At what strain along [010] under uniaxial stress does the volume per atom of Ga3As2P (Cm) reach 22.738 Å³, within 0.030 Å³? This is determined by calculations with PBE in VASP. The runs are restricted to the settings -2, -1, 0, +1 and +2 %. Intermediate values cannot be computed.

Starting at -2 %, the result is 22.453 Å³. The value obtained is too low. Physically, stretching a crystal usually gives it more volume. The search accordingly proceeds to 0 %, with a result of 22.717 Å³. This agrees with the target of 22.738 Å³ within the tolerance. The search stops.